**Controlling the elastic constant C33 of InN (wurtzite) by biaxial strain in the (0001) plane**

The question is at which biaxial strain in the (0001) plane the elastic constant C33 of InN (wurtzite) reaches 251.69 GPa, within 2.00 GPa. Calculations with PBEsol in Quantum ESPRESSO answer it. Calculations are available only at -2.4, -1.6, -0.8 and 0 %, so the answer must be chosen from these settings.

Starting at 0 % gives 220.84 GPa. The opening run, at the outermost setting, returned a value that is too low. The remaining candidates all lie on one side of it, so -0.8 % follows, with a result of 237.59 GPa.

From a linear estimate based on the last two runs, the target should lie near -1.47 %. The run at -1.6 %, the nearest available setting, gives 252.16 GPa. With this result inside the tolerance, the search stops.

A complete list of the runs, in the order they were made, appears in the table below.

```json
[
  {"strain (%)": 0, "C33 (GPa)": 220.84},
  {"strain (%)": -0.8, "C33 (GPa)": 237.59},
  {"strain (%)": -1.6, "C33 (GPa)": 252.16}
]
```